Adjusting the minimum optical phonon frequency of Cu3Au (Cu3Au type) by strain along [001] under uniaxial stress

Calculations with AM05 in SIESTA are carried out at several settings of strain along [001] under uniaxial stress in order to determine where the minimum optical phonon frequency of Cu3Au (Cu3Au type) reaches 122.00 cm⁻¹, within 4.00 cm⁻¹. Calculations are available only at the following settings: 0, +1, +2 and +3 %.

A first calculation is carried out at 0 %. It gives 145.34 cm⁻¹. At the extreme setting used first, the computed value is too high. The remaining settings lie on a single side, and +1 % is taken next. It gives 129.77 cm⁻¹. Since the previous step moved toward the target without reaching it, the setting is advanced to +2 %, where the result is 112.06 cm⁻¹. Since +1 % and +2 % are neighbours and their results fall on either side of 122.00 cm⁻¹ without meeting the tolerance, no further setting remains to be tried. Of the two, +1 % comes closest, with 129.77 cm⁻¹. Interpolating linearly gives an estimate of about +1.4 %.